Finding the pressure that gives VAl3 (I4/mmm) its wanted Fermi velocity

At which pressure does the Fermi velocity of VAl3 (I4/mmm) reach 2.286 ×10⁵ m/s, within 0.006 ×10⁵ m/s? Calculations with LDA in SIESTA answer this. Only the settings 0, 3, 6 and 12 GPa are available for a run, and the search stays within them.

We start at 3 GPa and obtain 2.196 ×10⁵ m/s.
Too low, and with only one run we cannot yet choose a direction. At 6 GPa, the second run yields 2.232 ×10⁵ m/s.
A straight line through the last two runs reaches the target at about 10.5 GPa. The nearest available setting is 12 GPa, and it gives 2.283 ×10⁵ m/s.
This meets the target of 2.286 ×10⁵ m/s within the tolerance, after three runs in total.